**Tuning the strain normal to the plane of ZrTa8AlC6 (P-6m2) by biaxial strain in the (0001) plane**

The aim was to find the biaxial strain in the (0001) plane at which ZrTa8AlC6 (P-6m2) attained a strain normal to the plane of −0.58 % within 0.10 %. Calculations were performed with PBEsol in VASP 6.6.1. Only the settings -1.6, -0.8, +0.8 and +1.6 % were available for the calculations.

A first calculation was performed at −0.8 % and yielded 0.54 %.
The result was too high, so the next setting was taken on the side indicated by the relation that a crystal that is stretched in a plane usually gets thinner across it. +1.6 % was then calculated, giving −1.07 %.
A straight line through the last two runs reached the target at about +0.87 %. The nearest available setting, +0.8 %, gave −0.54 %.
With this value within the tolerance, the search ended.